I search for the biaxial strain in the (100) plane that brings the volume per atom of AlGaB2N4 (Cm) to 8.138 Å³ ± 0.020 Å³, calculating with PBEsol in VASP 6.6.1. Runs are available at -3, -2, -1 and 0 % and at no other settings.

At 0 %, the result is 8.262 Å³. Result so far: too high. It is known that stretching a crystal usually gives it more volume, which points to -1 %. That run gives 8.137 Å³. This result lies within the tolerance of the target, and I stop after two runs.